Problem: 10 crystals of space group C2/m are candidates for a density of 4.545 g/cm³, within 0.200 g/cm³. We calculate them one by one with PBE+D3(BJ) in GPAW. The candidates, with their known mean atomic mass:

```
candidate    mean atomic mass (u)
Bi4AsTe4Br                    150
HfSnSe2S2                      87
YCBr                           60
Sb4Te3S3                       97
Nb2O5                          38
TaTe2                         145
CdAsTe3                       114
Pt2Se3S                       110
HfTiTe4                       123
ZrHf2Te2Se4                   113
```

Guide: in earlier results for crystals of space group C2/m, the density is mostly higher where the mean atomic mass is higher.

First, ZrHf2Te2Se4. Its density comes out as 7.253 g/cm³. Since the value is too high, YCBr follows, its mean atomic mass being lower at 60 u. It yields 4.760 g/cm³. Too high, so the next pick has a lower mean atomic mass: Nb2O5, 38 u, giving 4.496 g/cm³. The search ends here: this crystal is the one sought, after three runs.